Candidates: 8 crystals of space group P-4m2. Target band gap 1.034 eV ± 0.100 eV. One calculation per candidate, r2SCAN+D3(BJ)-ATM, the unnamed code. Structures relaxed beforehand with PBE. Mean atomic mass of each candidate, already known:

| candidate | mean atomic mass (u) |
|---|---|
| MgZnO2 | 30.4 |
| Al2SbAs | 62.7 |
| ZnCdO2 | 52.4 |
| HfTi3O8 | 37.5 |
| In2SbAs | 106.6 |
| ZrHfTi2O8 | 41.1 |
| B2SbAs | 54.6 |
| Zr3HfO8 | 48.3 |

Among crystals of space group P-4m2, those with a higher mean atomic mass have mostly had a smaller band gap in earlier results, so the search uses mean atomic mass as a guide. Run 1, Zr3HfO8: band gap 4.659 eV. Above target, so higher mean atomic mass next: In2SbAs, mean atomic mass 106.6 u, gives 0.000 eV. Below target, so lower mean atomic mass next: Al2SbAs, mean atomic mass 62.7 u, gives 1.064 eV. Accepted as the crystal looked for. Total: three runs.